We want to find the strain along [0001] under uniaxial stress at which Rh (hcp) has a transverse strain of -0.156 %, to within 0.030 %. The calculations are done with r2SCAN in VASP 6.6.1. The runs can only be carried out at the following settings: -1, -0.5, +0.5 and +1 %.

We begin with +1 %, which yields -0.327 %.

Known from physics: a crystal that is stretched in one direction usually shrinks across it. With the current value too low, the search moves to +0.5 % and obtains -0.166 %. This lies within the tolerance around the target of -0.156 %, so the search ends after two runs.